Runs with PBE+D3(BJ) in VASP 6.6.1 search for the biaxial strain in the (0001) plane that brings the mean nearest-neighbour distance of Mo2TeSe3 (P3m1) to 2.5658 Å, within 0.0006 Å. Runs are possible only at -1, -0.5, 0, +0.5 and +1 %.

Starting at +1 % yields 2.5692 Å. So far the result is too high, and stretching a crystal usually moves its atoms apart. That points to 0 %, which gives 2.5625 Å. A straight line through the last two runs reaches the target near +0.49 %. The nearest available setting is +0.5 %, which gives 2.5658 Å. That is within the tolerance of the target, so the search ends.